At which share of I replaced by H does the mean nearest-neighbour distance of KI (rock salt) equal 3.1465 Å, within 0.0400 Å? PBEsol calculations in VASP are used to answer this. Runs are available at 0, 25, 50, 75 and 100 % and at no intermediate or further settings.

The first calculation is done at 0 % and gives 3.5069 Å. The first run used a setting at one end of the available range, and the result was too high. Only settings on one side are therefore left, and 25 % was run next. It gave 3.4337 Å. The last step did not go far enough, although the direction was correct. The run at 50 % gives 3.3294 Å. A linear estimate based on the last two runs gives 94 %. This is rounded to the nearest available setting, 100 %, which gives 2.8021 Å. Drawing a straight line through the last two points puts the target near 67 %. The run at 75 %, the nearest available setting, gives 3.1683 Å. This meets the target within the tolerance. The search stops here, with five runs made in total.